The question is which of 11 single layers has an ionisation energy of 5.183 eV, within 0.070 eV. The ionisation energy is calculated with rSCAN in VASP 6.6.1, one candidate at a time. Values of the band gap, known from earlier calculations, are given for each candidate in the table below.

| candidate | band gap (eV) |
|---|---|
| WSe2 | 1.6 |
| Mg2BrCl3 | 4.3 |
| CuCl | 2.0 |
| CuBr | 2.0 |
| PbI2 | 2.9 |
| WMoSe4 | 1.6 |
| BiSb3Te3Se3 | 0.7 |
| CuI | 2.6 |
| Cd2AsI | 0.6 |
| CdBiSbTe4 | 0.8 |
| AlSb | 1.2 |

Earlier results for single layers show that those with a larger band gap mostly have a higher ionisation energy, and this guides the choice of candidates. First, PbI2 is calculated, giving an ionisation energy of 6.741 eV. Since the result exceeds the target, the next choice is Cd2AsI, whose band gap of 0.6 eV is smaller. It yields 4.395 eV. From a linear estimate, the target should correspond to a band gap of about 1.4 eV. Next is AlSb, whose band gap of 1.2 eV is nearest to that, giving 5.220 eV. With this result the crystal sought is found, and no further candidates are examined.